This section describes a search among 11 crystals that contain aluminium for a Young's modulus of 357 GPa, allowing 10 GPa. Candidates are calculated one at a time with PBEsol in VASP 6.6.1.

For each candidate, the formation energy is already known from earlier calculations, and we list it below.

| candidate | formation energy (eV/atom) |
|---|---|
| AlGa4Sb5 (R3m) | -0.12 |
| ScAlIn2N4 (Cmmm) | -0.65 |
| ScAlGa2N4 (P-42m) | -1.05 |
| Al4NiRu3 (Im-3m) | -0.68 |
| Al2GaInN4 (P2/m) | -0.60 |
| ScAlO3 (R-3) | -3.29 |
| AlNi2As (Pmc2_1) | -0.44 |
| LuYAl2O6 (P4/mmm) | -3.31 |
| Al3Ag (R-3m) | -0.05 |
| AlNiCuRh (Pmm2) | -0.27 |
| AlGaIn2Sb4 (P-42m) | -0.08 |

Among crystals that contain aluminium, a higher formation energy mostly goes with a lower Young's modulus, as earlier results show. This tells us which candidates to try first. The first candidate is AlGaIn2Sb4. Its Young's modulus is 61 GPa. Too low. Following the rule of thumb, we move to a lower formation energy and calculate LuYAl2O6 (-3.31 eV/atom), which gives 363 GPa. This value lies within the tolerance of the target, so this crystal is the one we were looking for.